Here the search runs over crystals, not settings: 11 crystals that contain strontium, each calculated in turn with PET-OMat-S in UPET, until one has a mean nearest-neighbour distance of 2.8717 Å within 0.0400 Å. This table lists the known mean atomic mass of each candidate.

| candidate | mean atomic mass (u) |
|---|---|
| SrAg2Te2 (P-3m1) | 112 |
| SrIBr (P4/nmm) | 98 |
| SrCaZrTiO6 (F-43m) | 36 |
| SrFe2SnO6 (P4/mmm) | 41 |
| SrTi2PbO6 (P4mm) | 49 |
| SrEuO2 (P2/m) | 68 |
| Sr2MnO4 (I4/mmm) | 42 |
| SrNi2As2 (P4/nmm) | 71 |
| Sr2NbRuO6 (P4/mmm) | 47 |
| SrVP2 (I4/mmm) | 50 |
| SrH2 (fluorite) | 30 |

Earlier results for crystals that contain strontium show that those with a higher mean atomic mass mostly have a larger mean nearest-neighbour distance. We use this to guide the choice.

We start with SrIBr. Its mean nearest-neighbour distance comes out as 3.3421 Å.

Since the value is too high, the next candidate has a lower mean atomic mass: SrEuO2 with 68 u, giving 2.5518 Å.

A linear estimate from the last two results points to a mean atomic mass near 80 u. The closest remaining candidate is SrNi2As2, at 71 u, which gives 2.5907 Å.

The search ends here without a match. From the results so far and the search rule, the crystal we want should have a mean atomic mass between 71 u and 98 u, but none of the untried candidates falls in that range. The closest result was that of SrNi2As2, at 2.5907 Å.